Out of 10 crystals that contain mercury, which one comes to a volume per atom of 18.8 Å³, within 0.7 Å³? We check the candidates one after another with PW91 in GPAW 26.7.0. The table below gives the mean atomic mass, which is known for all candidates:

\begin{tabular}{lrr}
\hline
candidate & structure & mean atomic mass (u) \\
\hline
HgTe & CsCl type & 164 \\
HgTe & zinc blende & 164 \\
Li2HgSn & F-43m & 83 \\
HgS & wurtzite & 116 \\
Hg4TeSeS2 & P3m1 & 134 \\
HgF2 & fluorite & 80 \\
HgCdTe2 & P-4m2 & 142 \\
HgO & zinc blende & 108 \\
ZnHgSiTe4 & I-4 & 115 \\
ZnHgSiS4 & I-4 & 60 \\
\hline
\end{tabular}

The choice is guided by a pattern seen earlier in crystals that contain mercury. Those whose mean atomic mass is higher mostly have a larger volume per atom.

1. Our first calculation, for HgF2, gives 14.9 Å³.
2. That falls short of the target, which points to a higher mean atomic mass. The choice is HgO, with a mean atomic mass of 108 u, and it comes out at 18.6 Å³.

That settles it: this crystal is the one we were after.